To find the biaxial strain in the (001) plane at which AlN (rock salt) has a phonon-limited electron mobility at 300 K in the strained plane of 805.0 cm²/(V s), within 5.0 cm²/(V s), a series of r2SCAN calculations was run in VASP. Mobilities combine HSE06 bands (VASP) with GGA electron–phonon couplings (Quantum ESPRESSO). Only the settings -0.5, 0, +0.5 and +1 % were available for the runs.

The search begins at -0.5 %, with a result of 754.3 cm²/(V s). The opening run sat at one end of the available settings, and the value it produced was too low. The remaining candidates all lie on one side, so +0.5 % comes next. Its result is 836.6 cm²/(V s). From the last two runs, a linear estimate puts the target at about +0.12 %. The closest setting available is 0 %, and there the result is 807.9 cm²/(V s). This is within the tolerance of the target, so the search ends here.